We search 10 crystals that contain zinc for a minimum direct gap of 0.45 eV, with a tolerance of 0.04 eV, calculating one candidate at a time with r2SCAN+SOC in the unnamed code. Each crystal structure was first relaxed with HSE06, and the calculations were then performed on the relaxed structures. We already know the mean atomic mass of all the candidates. The values are listed below.

```
candidate    structure  mean atomic mass (u)
ZnCd2Hg2S5          Cm                  85.2
ZnGeO3            Pnma                  37.2
ZnCd4Te4Se       I-4m2                 110.4
ZnInAsSe           R3m                  83.5
Mg2Zn2HgSe5      I-4m2                  77.5
Zn4BeTe2Se3       Imm2                  76.3
Sr2ZnBiP        P2_1/m                  96.1
Mg2Zn3TeSe4        R3m                  68.8
ZnGaAgSe3           Cm                  80.0
Zn3Hg2Se5         Imm2                  99.2
```

Previous work on crystals that contain zinc shows that a higher mean atomic mass mostly comes with a smaller minimum direct gap, which gives us a sensible order in which to try the candidates.

The first candidate is Mg2Zn3TeSe4, whose minimum direct gap comes out at 0.85 eV. Too high. A higher mean atomic mass should help, so ZnGaAgSe3 is next, with a mean atomic mass of 80.0 u. It gives 0.53 eV. A straight line through the last two results puts the target at a mean atomic mass of about 82.8 u. Of the remaining candidates, ZnInAsSe comes nearest (83.5 u), and it gives 0.47 eV. This is the crystal we were looking for, so the search stops here.